**Finding a crystal with a set electron affinity among films with (100) faces that contain oxygen**

Which of 11 films with (100) faces that contain oxygen has an electron affinity of 5.104 eV, within 0.100 eV? The electron affinity is calculated with PBEsol in GPAW, one candidate at a time. Structures were relaxed beforehand with PBE. From previous calculations, the band gap of each candidate is as follows.

| candidate | crystal structure | film | band gap (eV) |
|---|---|---|---|
| Si2SO3(100) | – | 8 Å, S at the surface | 0.701 |
| MgCu2O3(100) | Pmmn | 8.1 Å | 0.166 |
| ZrHfTi2O8(100) | I-4m2 | 3.4 Å | 3.128 |
| HfTiO4(100) | P-42_1m | 4.8 Å | 3.490 |
| CsClO3(100) | Pmn2_1 | 13.1 Å | 5.244 |
| TiSiO4(100) | Cmmm | 9.4 Å | 0.499 |
| ZnSO4(100) | I-4 | 5.0 Å | 4.320 |
| ZrHfO4(100) | I-4m2 | 4.0 Å | 4.417 |
| YZnAsO(100) | P4/nmm | 7.9 Å | 0.951 |
| ZrGeO4(100) | I-4m2 | 5.8 Å | 2.499 |
| Ga2O3(100) | C2/m | 18.2 Å | 1.918 |

Within films with (100) faces that contain oxygen, earlier results suggest that a larger band gap mostly means a smaller electron affinity. Candidates picked with that in mind.

1. Began with ZrHfTi2O8(100) and got 3.903 eV.
2. Too low, so next a crystal with a smaller band gap: Ga2O3(100) (band gap 1.918 eV), which gives 5.164 eV.

This crystal meets the target of 5.104 eV. Search ended after two runs.